The question is at which pressure the maximum zone-centre phonon frequency without LO shift of Te (P3_121) reaches 140.30 cm⁻¹, within 0.70 cm⁻¹. I answered it with PET-OMat-S+D3(BJ) calculations in UPET 0.3.1. The settings available are 0, 1.5, 3 and 4.5 GPa. No other values can be run.

The run at 0 GPa is the starting point, and it yields 133.90 cm⁻¹. Since the opening run sat at an extreme of the available settings and fell short, there is only one direction left to go. The next choice is therefore 1.5 GPa, which gives 140.21 cm⁻¹. That is within the tolerance, so the search stops here.